Using CP2K at the LDA level, I search 11 films that contain antimony for a minimum direct gap of 0.906 eV, with a tolerance of 0.040 eV, calculating one candidate at a time. The mean nearest-neighbour distance of each candidate is known from earlier calculations and is listed in the table below.

| candidate | crystal structure | film | mean nearest-neighbour distance (Å) |
|---|---|---|---|
| Al2InSbAs2(100) | Imm2 | 4.2 Å | 2.447 |
| GaSb(110) | zinc blende | 13.0 Å | 2.612 |
| AlIn2SbP2(010) | Imm2 | 4.3 Å | 2.447 |
| NaSbO2(001) | C2/c | 8.7 Å | 2.053 |
| GaInSbP(11-20) | P3m1 | 4.2 Å | 2.413 |
| Zn7Al7Sb2P5S7(11-20) | – | 13 Å, Sb at the surface | 2.305 |
| NaMgSb(001) | P4/nmm | 7.6 Å | 3.042 |
| In2SbAs(110) | I-42d | 8.9 Å | 2.655 |
| AlBSb2(11-20) | R3m | 4.0 Å | 2.280 |
| GaInSbN(11-20) | R3m | 3.9 Å | 2.083 |
| Al5SbAs2P2(010) | Imm2 | 4.0 Å | 2.355 |

For films that contain antimony, earlier results indicate that the minimum direct gap is mostly smaller where the mean nearest-neighbour distance is larger. This guides my choice. For the first candidate, Al5SbAs2P2(010), the calculation gives 1.293 eV. The value lies above the target, so I select In2SbAs(110), with a larger mean nearest-neighbour distance of 2.655 Å. I find 0.784 eV. From a linear estimate based on the last two results, I expect the target near a mean nearest-neighbour distance of 2.583 Å. The nearest remaining candidate is GaSb(110), at 2.612 Å, which yields 0.743 eV. The result for GaSb(110) moved away from the target, against the rule of thumb, so the mean nearest-neighbour distance is not all that matters. With the result below the target, I move to AlIn2SbP2(010), whose mean nearest-neighbour distance of 2.447 Å is smaller. The calculation gives 0.918 eV. This crystal is the one sought, as its value is close enough to 0.906 eV to meet the tolerance.